**Control of the mean nearest-neighbour distance of TaNbP2 (Imm2) by biaxial strain in the (100) plane**

The target is a mean nearest-neighbour distance of 2.538 Å ± 0.001 Å for TaNbP2 (Imm2). The required biaxial strain in the (100) plane is found from WC runs in GPAW 26.7.0. The accessible settings are restricted to 0, +1, +2 and +3 %.

At 0 %, the result is 2.518 Å.

The result so far is too low. Given that stretching a crystal usually moves its atoms apart, +1 % is run next and yields 2.530 Å.

From a straight line through the last two points, the target lies near +1.7 %. The run at +2 %, closest to it, yields 2.537 Å.

This is within tolerance, and the search ends.

The table below lists every run in chronological order.

\begin{tabular}{lr}
\hline
strain (\%) & mean nearest-neighbour distance (Å) \\
\hline
0 & 2.518 \\
1 & 2.530 \\
2 & 2.537 \\
\hline
\end{tabular}